**Locating a prescribed density of states near the Fermi level within crystals that contain tantalum**

The aim is to find, among 11 crystals that contain tantalum, one with a density of states near the Fermi level of 0.88 states/eV per atom, within 0.03 states/eV per atom. Candidates are calculated one after the other with vdW-DF-C09 in SIESTA. All calculations start from structures relaxed earlier with r2SCAN. The following table gives the mean atomic mass of each candidate, known before the search.

| candidate | structure | mean atomic mass (u) |
|---|---|---|
| TaNbRu3W | P4mm | 126.8 |
| Ta3Au | Pm-3n | 185.0 |
| Ta2WB6 | R-3m | 67.8 |
| ZrHfTaNb2N5 | Imm2 | 70.7 |
| Ta2W2CN | P2/m | 125.9 |
| TaAl6Cu | P4/mmm | 50.8 |
| TaSi4Ge4C | Imm2 | 59.6 |
| HfTaNbRu3 | P4mm | 125.9 |
| TaNb2B2 | P4/mbm | 77.7 |
| ZrTaNbRu3 | P4mm | 111.4 |
| TiTaAl6 | P4/mmm | 48.8 |

Earlier results for crystals that contain tantalum show that those with a higher mean atomic mass mostly have a higher density of states near the Fermi level. This guides the choice of candidates. The first candidate is Ta3Au. Its density of states near the Fermi level comes out as 1.41 states/eV per atom. Too high. A crystal with a lower mean atomic mass is chosen, Ta2W2CN (125.9 u), and gives 0.44 states/eV per atom. Since the value is below the target, the search moves to a higher mean atomic mass. TaNbRu3W, at 126.8 u, yields 0.86 states/eV per atom. With this result inside the tolerance, the crystal is identified and the search is complete after three runs.